We are looking among 10 crystals of space group Cm for one with a longitudinal speed of sound of 2.1 km/s, give or take 0.1 km/s. Candidates are calculated one by one with MACE-MPA-0 in MACE. Each candidate's mean atomic mass is known beforehand and is listed here.

```
candidate      mean atomic mass (u)
AlGa2BAs4                     59.62
Zn4Cd2TeSe2S3                 72.34
TaNb3N4O4                     48.31
MgCo5O6                       34.58
Al4As2PN                      37.84
Y2ZrSiO7                      37.19
Y2HfTiO7                      46.92
Cs4TeSe5                     105.41
Sn4Te2SeS5                    80.78
CaMg3Se4                      53.61
```

The choice is guided by earlier results for crystals of space group Cm, where a higher mean atomic mass usually came with a lower longitudinal speed of sound. Starting with Y2HfTiO7, we get a longitudinal speed of sound of 5.7 km/s. Since the value is too high, we try Cs4TeSe5, which has a higher mean atomic mass of 105.41 u. Result: 2.1 km/s. This is the crystal we were looking for, so the search stops after two runs.